We are looking among 14 crystals of space group P4/mmm that contain silver for one with a maximum zone-centre phonon frequency without LO shift of 355.33 cm⁻¹, to within 9.00 cm⁻¹. Each candidate is calculated separately with PBEsol in the unnamed code. From earlier calculations we already know the volume per atom of every candidate. Here they are:

| candidate | volume per atom (Å³) |
|---|---|
| InAg2Ge | 18.6 |
| Zr4AgAu | 20.5 |
| Al2CoAg | 13.6 |
| InAg2Au | 17.8 |
| TaNbAg2 | 16.9 |
| SrAgO2 | 14.5 |
| Al5AgWMo | 15.2 |
| AgIr2W | 15.1 |
| Al3Cu2Ag | 14.1 |
| Al4Ni3Ag | 12.7 |
| Zn2CuAg | 13.7 |
| InAg2Sn | 20.4 |
| InAg6Sn | 18.0 |
| In4AgAu | 23.4 |

Earlier results for crystals of space group P4/mmm that contain silver show that those with a larger volume per atom mostly have a lower maximum zone-centre phonon frequency without LO shift. We use this to guide the choice among the candidates.

For Al3Cu2Ag, the first candidate, the maximum zone-centre phonon frequency without LO shift is 276.39 cm⁻¹. That is too low, so next we take a crystal with a smaller volume per atom: Al4Ni3Ag, whose volume per atom is 12.7 Å³. It gives 382.52 cm⁻¹. A straight line through the last two results puts the target at a volume per atom of about 13.1 Å³. Of the candidates left, Al2CoAg comes nearest (13.6 Å³), and it gives 352.49 cm⁻¹. That meets the target of 355.33 cm⁻¹ within the tolerance, and the search stops here.